Reaching a chosen volume per atom in Zr2Si3Sn2C3 (P3m1) by adjusting the pressure

Using UPET at the PET-OMAD-S level, we search for the pressure that brings the volume per atom of Zr2Si3Sn2C3 (P3m1) to 15.416 Å³ within 0.040 Å³. The accessible settings are limited to 0, 2, 4 and 6 GPa.

We start at 2 GPa and obtain 15.850 Å³. Because pressure lowers the volume per atom, a result that is too high points to 4 GPa as the next setting. This run gives 15.615 Å³. Linear estimation from the last two points suggests about 5.7 GPa, so 6 GPa is run next, yielding 15.397 Å³. Since this matches the target of 15.416 Å³ within the tolerance, no further runs are needed.